We seek the biaxial strain in the (0001) plane at which ZrHfMo4N6 (P312) has a strain normal to the plane of -0.227 %, to within 0.050 %. The strain normal to the plane is calculated with r2SCAN using VASP. Consider only -1, -0.5, +0.5 and +1 %, since runs at any other setting are not possible here.

The first run, at -0.5 %, gives 0.259 %. The current result is too high. It is known that a crystal that is stretched in a plane usually gets thinner across it. The search therefore moves to +1 %, which gives -0.518 %.

A linear estimate based on the last two runs gives about +0.44 %. At +0.5 %, the nearest available setting, the result is -0.257 %. Since this agrees with the target -0.227 % within the tolerance, the search stops here.

The runs described above are listed below in the order in which they were made.

```
strain (%)  normal strain (%)
-0.5                    0.259
1                      -0.518
0.5                    -0.257
```